The task here is to pick out, from 11 crystals of two elements, one with a density of 7.66 g/cm³ to within 0.30 g/cm³. The density is calculated one crystal after another, using revPBE in VASP. The mean atomic mass is already known for each candidate:

```
candidate    structure  mean atomic mass (u)
HoSe         CsCl type                   122
CdS        zinc blende                    72
DyAs         rock salt                   119
HfB          rock salt                    95
Fe2O3             R-3c                    32
CoO            WC type                    37
SnSe              Pnma                    99
CsMg3             Pmm2                    51
ScF3         ReO3 type                    25
PbS            WC type                   120
LuPd3       Cu3Au type                   124
```

Earlier results for crystals of two elements show that those with a higher mean atomic mass mostly have a higher density as well. That guides which candidate to try. I started with CoO, which gives a density of 6.45 g/cm³. Too low. Going to a higher mean atomic mass, I picked CdS (72 u), which gives 4.46 g/cm³. With CdS, the result moved off target despite its mean atomic mass. The search goes on. As the value is too low, the search moved to a higher mean atomic mass, taking DyAs (119 u). The outcome was 7.84 g/cm³. This result fits, so this crystal is the answer and the search ends.